We sought, among 9 crystals of space group P3m1 that contain ruthenium, one with a maximum atomic spin moment of 0.34 μB, within 0.01 μB. The maximum atomic spin moment was calculated for one candidate at a time, using PBE in GPAW. For each candidate, the table below lists the density of states near the Fermi level from earlier calculations.

```
candidate,DOS within 0.2 eV of the Fermi level (states/eV per atom)
NiRu,1.5
Ta2CrRuN4,0.4
Co3Ag2Ru,1.0
Co3Rh2Ru,1.1
Co3Ir2Ru,1.1
CoNiRu,1.5
CrRuN2,0.4
Co3Ni2Ru,1.1
Co8RhRu,1.0
```

The choice of the next candidate was based on earlier results for crystals of space group P3m1 that contain ruthenium, in which a higher density of states near the Fermi level mostly accompanies a smaller maximum atomic spin moment.

1. The first candidate, Co8RhRu, gives a maximum atomic spin moment of 1.79 μB.
2. Next, NiRu was chosen for its higher density of states near the Fermi level of 1.5 states/eV per atom, since the previous value was too high. It yields 0.34 μB.

With this result within the tolerance, the crystal meets the target of 0.34 μB, and no further candidates were examined.